A target mean nearest-neighbour distance: choosing among crystals of four elements

The task: among 14 crystals of four elements, find one with a mean nearest-neighbour distance of 2.398 Å, within 0.020 Å. Each candidate takes a PBE+D4 calculation in CP2K, run one after another.

Here are the candidates with their known mean atomic mass:

| candidate | structure | mean atomic mass (u) |
|---|---|---|
| Al2InSb2As | P3m1 | 81.2 |
| ZnCdSeS | Pmm2 | 72.2 |
| K5BaSrSb3 | I-4m2 | 78.6 |
| GaTlSeS | P3m1 | 96.3 |
| AlGa4As3P2 | R3m | 59.3 |
| Cu2BiSbS4 | P2_1/m | 73.3 |
| BaCa2BiN | P4/mmm | 88.1 |
| Al3Ga4Sb3N4 | Cm | 55.8 |
| Zn3HgSe2S2 | P3m1 | 77.3 |
| SrAg4SbAs | R3m | 102.3 |
| Al6Sb3AsP2 | Pmm2 | 55.3 |
| Cs2RbAgF6 | Fm-3m | 57.3 |
| AlGa2As2N | Imm2 | 55.0 |
| Zn5HgTe4Se2 | P3m1 | 99.7 |

In earlier results for crystals of four elements, the mean nearest-neighbour distance mostly rises with the mean atomic mass, so a higher mean atomic mass points to a larger mean nearest-neighbour distance. This guides our choice.

The first candidate is BaCa2BiN, with a mean nearest-neighbour distance of 2.766 Å.

Too high. We pick a crystal with a lower mean atomic mass, ZnCdSeS (72.2 u), and get 2.432 Å.

This lies above the target. A crystal with a lower mean atomic mass comes next, namely AlGa4As3P2 (59.3 u), and the result is 2.395 Å.

That matches 2.398 Å closely enough, and we have found our crystal.